**Matching a required substitution energy within a set of gallium-doped crystals that contain carbon**

This search looked for a crystal among 9 gallium-doped crystals that contain carbon whose substitution energy was 1.8 eV to within 0.1 eV. Each candidate was calculated separately with PBEsol in the unnamed code.

Values of change in volume per atom for each candidate, taken from earlier calculations, were as follows.

| candidate | crystal structure | defect | change in volume (%) |
|---|---|---|---|
| AgBC4N4 | P-43m | Ga-doped, cell of 40 atoms | 5.332 |
| Th3B2C3 | P2/m | Ga-doped, cell of 32 atoms | 1.736 |
| CaZnC2O6 | R-3 | Ga-doped, cell of 40 atoms | 2.073 |
| CN | Pnnm | Ga-doped, cell of 64 atoms | 3.385 |
| ZnCN2 | I-42d | Ga-doped, cell of 48 atoms | -0.292 |
| B13C2 | R-3m | Ga-doped, cell of 60 atoms | 2.178 |
| Si2GeSnC2 | I-4m2 | Ga-doped, cell of 30 atoms | -0.664 |
| HfSiC2 | P3m1 | Ga-doped, cell of 72 atoms | 0.385 |
| Ti3AlC | Pm-3m | Ga-doped, cell of 40 atoms | -0.205 |

The choice was guided by earlier results for gallium-doped crystals that contain carbon: in most of them, a larger change in volume per atom came with a higher substitution energy.

1. The first candidate was Ga-doped CaZnC2O6, with a substitution energy of 2.8 eV.
2. Being too high, the value called for a crystal with a smaller change in volume per atom. Ga-doped HfSiC2, at 0.385 %, was chosen and gave 1.8 eV.

Its result lay close enough to the target of 1.8 eV, so this was the crystal that was looked for.